Here's a search through 9 films that contain lead for an electron affinity of 3.02 eV (tolerance 0.07 eV). Each electron affinity is an HSE06@PBE calculation in GPAW, done one candidate at a time. The atomic positions and cells were relaxed with rev-vdW-DF2 first, and the calculations here were run on those structures.

For each candidate, the band gap is already available from earlier calculations:

| candidate | film | band gap (eV) |
|---|---|---|
| CdPb2Se3(110) | 13 Å, Cd at the surface | 0.7 |
| PbSe(110) | 13 Å, Pb at the surface | 1.4 |
| PbCl2(001) | 9 Å, Cl at the surface | 4.4 |
| GePb2Se3(110) | 13 Å, Ge at the surface | 1.0 |
| Pb2BrCl3(001) | 9 Å, Br at the surface | 4.1 |
| Pb2Cl3F(001) | 9 Å, F at the surface | 4.8 |
| SnPb2Se3(110) | 13 Å, Sn at the surface | 1.3 |
| PbSnS2(110) | 12 Å, Pb at the surface | 1.6 |
| MgSn2PbS4(110) | 12 Å, Mg at the surface | 1.4 |

Earlier results for films that contain lead show that a larger band gap mostly goes with a smaller electron affinity, so that's a useful guide for picking the next candidate. The first calculation is for Pb2Cl3F(001). It gives 2.27 eV. Too low. Moving to a smaller band gap, the next candidate is Pb2BrCl3(001) (4.1 eV), which gives 3.17 eV. A straight-line fit to the last two points suggests a band gap of about 4.2 eV. That makes PbCl2(001) (4.4 eV) the best remaining pick, and it comes out at 3.08 eV. This crystal fits 3.02 eV, which means the search is over after three runs.